The aim is to find the biaxial strain in the (001) plane at which the mean nearest-neighbour distance of KBaZrNbO6 (F-43m) reaches 2.172 Å, within 0.001 Å. This is determined by calculations with PBEsol in VASP 6.6.1. Results may be obtained at -0.8, 0, +0.8 and +1.6 %, but not at intermediate or other settings.

Starting at 0 %, the calculation gives 2.184 Å. At this stage the result was too high. It is known that stretching a crystal usually moves its atoms apart. Accordingly, the search moved to -0.8 %, where the calculated value was 2.171 Å. As this is within the tolerance of the target value, no further runs were made. The search required two runs.